For FeGe2 (I4/mcm), we search for the biaxial strain in the (001) plane that yields a mean nearest-neighbour distance of 2.491 Å within 0.001 Å, running PBEsol calculations in GPAW. Only the settings -2, -1, 0, +1 and +2 % enter the calculations, so the answer must come from among them.

At −1 %, the first calculation yields 2.485 Å. The current result is too low, and stretching a crystal usually moves its atoms apart. The next run therefore uses +1 % and yields 2.498 Å. The linear estimate from the last two runs points to about −0.1 %. We run the nearest available setting, 0 %, and obtain 2.491 Å. With this result inside the tolerance, the search concludes.